The task: among 13 crystals of two elements, find a crystal with a linear thermal expansion coefficient at 300 K of 22.18 ×10⁻⁶/K, within 0.60 ×10⁻⁶/K. VASP 6.6.1 with PBEsol calculates one candidate after another. The table below lists the Debye temperature of every candidate, taken from earlier calculations.

```
candidate     structure  elastic Debye temperature (K)
YGa                Cmcm                          328.1
Sc7Ti             P-6m2                          384.8
CuBr        zinc blende                          183.3
V2Ga             I4/mmm                          504.8
BeTe        zinc blende                          330.7
Ca2Pb      antifluorite                          213.6
LaI3             P6_3/m                          149.3
LaMg3             Fm-3m                          316.8
Ta3Mo             Fm-3m                          275.4
GeS2              I-42d                          241.6
LiAl              Fd-3m                          583.6
ReSi              P2_13                          396.7
K3Sb           P6_3/mmc                          162.1
```

Earlier results for crystals of two elements show that those with a higher Debye temperature mostly have a smaller linear thermal expansion coefficient at 300 K, and this guides the choice of the next candidate. The search starts with Ta3Mo, whose linear thermal expansion coefficient at 300 K comes out as 6.26 ×10⁻⁶/K. A lower Debye temperature should raise the value, so we try LaI3 (149.3 K) and find 21.78 ×10⁻⁶/K. So the search ends here, with the crystal it looks for.